Biaxial strain in the (001) plane and the minimum direct gap of ZrHfO4 (Cmmm)

Target: a minimum direct gap of 3.445 eV within 0.005 eV for ZrHfO4 (Cmmm). Variable: biaxial strain in the (001) plane. Calculations: PBEsol, GPAW. Before these calculations, the structures had been relaxed with PBE. Only the settings 0, +0.5, +1 and +1.5 % are available for calculation.

Starting at 0 %: 3.515 eV. Since the first run already sat at an end of the range and came out too high, every remaining candidate lies on one side of it. Next: +1 %. Result: 3.445 eV. The target is 3.445 eV, and this result is within the tolerance. Total: two runs.